At what biaxial strain in the (10-10) plane would the volume per atom of ZnCdO2 (R3m) reach 13.7 Å³, within 0.1 Å³? Calculations with PET-MAD-S 1.6 in UPET were used to find out. Only a fixed set of settings was available for the simulations: -1.5, 0, +1.5 and +3 %.

The initial run was made at 0 % and gave 13.9 Å³. With the current value too high, the search drew on a basic fact: stretching a crystal usually gives it more volume. Following it, the next run was made at -1.5 % and gave 13.7 Å³. This result fell within the tolerance, so no further runs were needed. In all, the search took two runs.